Finding the share of Zn replaced by Cd at which MgZn4O5 (Cm) reaches a target lattice parameter c

We search for the share of Zn replaced by Cd at which the lattice parameter c of MgZn4O5 (Cm) equals 8.2237 Å within 0.0400 Å, using SevenNet-l3i5 in SevenNet. Runs can only be done at 0, 25, 50, 75 and 100 %. Nothing in between is available.

At 100 %, the first calculation yields 8.7626 Å.

With the first run at an extreme setting giving too high a value, there was only one way to go, and 75 % was run next, giving 8.5758 Å.

A straight line through the two latest runs crosses the target at about 28 %. The run at 25 %, nearest to this, gives 8.2106 Å.

This meets the tolerance, which ends the search after three runs.